At which pressure does the maximum zone-centre phonon frequency without LO shift of ScAlO3 (R3c) come to 694.79 cm⁻¹, within 2.00 cm⁻¹? Calculations with MACE-MPA-0 in MACE 0.3.16 answer this. Runs are possible at 0, 2, 4 and 6 GPa only.

The search begins at 4 GPa, which yields 716.87 cm⁻¹.

Too high so far. Since one run cannot show the direction, the search tries 2 GPa next, which gives 705.40 cm⁻¹.

The last two runs, joined by a straight line, point to about 0.1 GPa. The search takes 0 GPa, the nearest available, and obtains 693.85 cm⁻¹.

With this result inside the tolerance, the search concludes after three runs.